At what thickness of a film with (100) faces does the minimum direct gap of Cs2PdI6 (I4/mmm) reach 1.13 eV, within 0.02 eV? We answer this with r2SCAN calculations in GPAW. Runs are limited to 4.6, 9.2, 13.8 and 18.5 Å, and no intermediate settings are available.

Starting at 9.2 Å, we obtain 1.05 eV. Because this is below the target and one run cannot show the trend, a second run at 4.6 Å is needed. It yields 1.12 eV. With this, the target of 1.13 eV is met within the tolerance, and the search stops here.